Finding the share of Te replaced by Se that gives InSbTe3 (single layer) a target formation energy

The task is to find the share of Te replaced by Se at which InSbTe3 (single layer) has a formation energy of -0.312 eV/atom, within 0.010 eV/atom. Calculations with LDA in CP2K provide the answer. For this task, you pick your runs from 0, 33.3, 50, 83.3 and 100 % and from nothing else.

You start at 100 % and obtain -0.336 eV/atom. The first value is too low, and the setting behind it already lies at the edge of the range. The remaining candidates all lie on one side, and 50 % comes next. It yields -0.218 eV/atom. From a linear estimate, the target lies at about 90 %. You run the nearest setting, 83.3 %, which gives -0.274 eV/atom. No setting reaches the target of -0.312 eV/atom. The neighbouring settings 83.3 % and 100 % give results on either side of it, but neither lies within the tolerance. The closer one is 100 %, with -0.336 eV/atom. A straight line between the two results crosses the target at about 94 %.

Here are all the runs so far, listed in the order in which they were done.

```
share replaced (%)  formation energy (eV/atom)
100                                     -0.336
50                                      -0.218
83.3                                    -0.274
```